Here we have 14 films that contain selenium, and we want the one whose electron affinity is 3.772 eV, give or take 0.030 eV. The electron affinity of each candidate gets calculated with LDA in CP2K, one after the other. These calculations start from structures relaxed earlier with another method, namely PBEsol.

We can write down the band gap for each candidate, since earlier calculations already give it:

| candidate | crystal structure | film | band gap (eV) |
|---|---|---|---|
| Ge3SnTe2Se2(010) | Cm | 8.2 Å | 0.6 |
| Zn5TeSeS3(100) | Imm2 | 5.9 Å | 1.3 |
| Te8Se(100) | C2 | 3.7 Å | 1.0 |
| Zn2Hg3Te4Se(11-20) | R3m | 8.8 Å | 1.1 |
| Sn2TeSe(11-20) | R-3m | 4.3 Å | 1.0 |
| Zn3Hg2SeS4(11-20) | – | 8 Å, Se at the surface | 1.5 |
| GaCuSeS(010) | Cc | 15.4 Å | 0.8 |
| Pb5Te2Se3(100) | C2/m | 6.4 Å | 0.8 |
| MgCdSeS(11-20) | R3m | 4.2 Å | 2.6 |
| GeSe2(010) | Fdd2 | 21.6 Å | 1.3 |
| MnCdSeS(11-20) | R3m | 3.8 Å | 0.4 |
| Zr3Se2O4(100) | – | 8 Å, Se at the surface | 0.5 |
| Zn3Cd2Se2S3(11-20) | R3m | 8.0 Å | 1.9 |
| MnZnSe2(11-20) | P3m1 | 6.1 Å | 0.4 |

Because earlier results for films that contain selenium show a larger band gap mostly paired with a smaller electron affinity, the band gap guides which candidate to try.

Starting with Zn3Cd2Se2S3(11-20), we get an electron affinity of 4.161 eV. That is too high, so a crystal with a larger band gap comes next: MgCdSeS(11-20), with a band gap of 2.6 eV. It gives 3.788 eV. Here we have it: this crystal is the one we wanted.